### Biaxial strain in the (0001) plane required for a target density in Sb (R-3m)

At which biaxial strain in the (0001) plane does the density of Sb (R-3m) come to 6.561 g/cm³, within 0.010 g/cm³? Calculations with PBE+D3 in CP2K are used to answer this. No runs can be made at settings other than -2, -1, 0, +1 and +2 %.

At 0 %, the first calculation gives 6.439 g/cm³.

So far the result is too low. It is known that stretching a crystal usually lowers its density. This points to -2 % as the next setting, and it gives 6.563 g/cm³.

This meets the target: at -2 %, the result is 6.563 g/cm³, after two runs in total.

An interpolation between the runs puts the exact value of 6.561 g/cm³ at about -1.97 %.